### Minimum direct gap of Li2O (antifluorite) as a function of pressure

The target is a minimum direct gap of 9.73 eV for Li2O (antifluorite), with a tolerance of 0.02 eV. The setting varied is pressure, and each point is calculated with GLLB-SC in GPAW. The calculations start from structures that had already been relaxed with r2SCAN. No settings other than 0, 1.5, 3, 4.5 and 6 GPa can be run.

Starting from 0 GPa gives 9.29 eV. Too low a value from the first run, made at the outermost setting, leaves one side to search. Running 3 GPa next yields 9.52 eV. A straight line through the last two runs reaches the target at about 5.7 GPa. The nearest available setting is 6 GPa, which gives 9.72 eV. With the result this close to 9.73 eV, within the tolerance, no further runs are needed. The search took three runs.

For reference, the full sequence of runs is tabulated below.

| pressure (GPa) | minimum direct gap (eV) |
|---|---|
| 0 | 9.29 |
| 3 | 9.52 |
| 6 | 9.72 |